A target minimum direct gap among films that contain sulfur

Sought: a crystal among 13 films that contain sulfur with a minimum direct gap of 2.121 eV, to within 0.100 eV. Calculations use LDA in CP2K 2026.2, one candidate after another.

Each candidate's mean nearest-neighbour distance is known from earlier calculations and appears in the following table.

```
candidate            crystal structure                    film  mean nearest-neighbour distance (Å)
K3S2Cl3O7(010)                       –   8 Å, S at the surface                               1.7939
SnSO(001)                        P2_13                  11.5 Å                               2.1467
TiSnS4(110)                          –   8 Å, S at the surface                               2.3642
Ge2TeS(010)                         Cm                  10.0 Å                               2.4865
Zn7Al7P5S7N2(11-20)                  –  13 Å, N at the surface                               2.1775
Ti2SO3(001)                          –   9 Å, S at the surface                               1.8862
Pb2SeS(11-20)                      R3m                   6.3 Å                               2.6380
Ge3S2O4(101)                         –   7 Å, S at the surface                               1.9255
Zn3Cd2Se2S3(11-20)                 R3m                   5.9 Å                               2.3269
CdBiS2Cl(001)                     Pnma                  12.5 Å                               2.5448
Sc2GeS4(100)                     I-4m2                   7.8 Å                               2.4365
Hg2TeS(11-20)                      R3m                   6.6 Å                               2.5539
CaSO4(100)                        Cmcm                   7.0 Å                               1.6210
```

For films that contain sulfur, earlier results show that the minimum direct gap is mostly smaller when the mean nearest-neighbour distance is larger, so the next candidate is chosen with that in mind. The search starts with SnSO(001), which gives 0.970 eV. That is too low, so a crystal with a smaller mean nearest-neighbour distance comes next: Ti2SO3(001), with 1.8862 Å. It gives 2.086 eV. Its result matches the target of 2.121 eV within the tolerance, and the search stops after two runs.